# Finding a crystal with a set transverse speed of sound among crystals of three elements

For 8 crystals of three elements, SevenNet-0 calculations in SevenNet determine the transverse speed of sound one crystal at a time until one matches 2.4 km/s within 0.1 km/s. Earlier calculations supply these values of the mean nearest-neighbour distance for the candidates:

| candidate | structure | mean nearest-neighbour distance (Å) |
|---|---|---|
| TiNb2C3 | P-3m1 | 2.22 |
| AlInS3 | R3c | 2.44 |
| TiTaW2 | F-43m | 2.78 |
| ZnGeAs2 | P-4m2 | 2.48 |
| NbCo6Mo | P-6m2 | 2.49 |
| Si2P2S | Cmc2_1 | 2.19 |
| TaNbCo6 | P4/mmm | 2.57 |
| Fe2Co5Cu3 | P3m1 | 2.46 |

Earlier results for crystals of three elements show that those with a larger mean nearest-neighbour distance mostly have a lower transverse speed of sound. This guides the choice among the candidates. First, we calculate Si2P2S and obtain 3.1 km/s. The result exceeds the target. We pick AlInS3, with a larger mean nearest-neighbour distance of 2.44 Å, and obtain 2.8 km/s. The last two results, joined by a straight line, point to a mean nearest-neighbour distance of about 2.77 Å. Of the candidates left, TiTaW2 lies closest with 2.78 Å. It gives 1.4 km/s. A straight line through the last two results puts the target at a mean nearest-neighbour distance of about 2.54 Å. Among the remaining candidates, TaNbCo6 comes nearest (2.57 Å), and it gives 2.4 km/s. This is the crystal the search looks for, so the search stops.